# Which share of Co replaced by Al gives CoCu (R-3m) the wanted density of states near the Fermi level

The goal is the share of Co replaced by Al that brings the density of states near the Fermi level of CoCu (R-3m) to 0.91 states/eV per atom, with a tolerance of 0.01 states/eV per atom. The runs use PBEsol in VASP. For this question, the workflow performs runs at 0, 6.25, 12.5 and 25 % and at no intermediate setting.

The first run, at 0 %, gives 0.99 states/eV per atom. Because the first run already sits at an extreme setting and its value is too high, the search can only move in one direction. The next run takes 6.25 % and yields 0.95 states/eV per atom. A straight line through the last two runs reaches the target at about 12.5 %. The nearest available setting is 12.5 %, which gives 0.92 states/eV per atom. With the result inside the tolerance around the target of 0.91 states/eV per atom, the search finishes after three runs.